Question: at which biaxial strain in the (001) plane does the density of states near the Fermi level of NaLiPd6 (C2/m) reach 1.051 states/eV per atom, within 0.004 states/eV per atom? Answered by calculations with r2SCAN in VASP. Only the settings -2, -1, 0, +1 and +2 % are available for calculation.

First run, at 0 %: 1.075 states/eV per atom. The value is too high. One run does not give the direction, so a second run follows at +2 %: 1.028 states/eV per atom. The last two runs, joined by a straight line, put the target near +1.0 %. Run at +1 %, the closest available: 1.051 states/eV per atom. The result lies within the tolerance around the target 1.051 states/eV per atom. The search stops after three runs.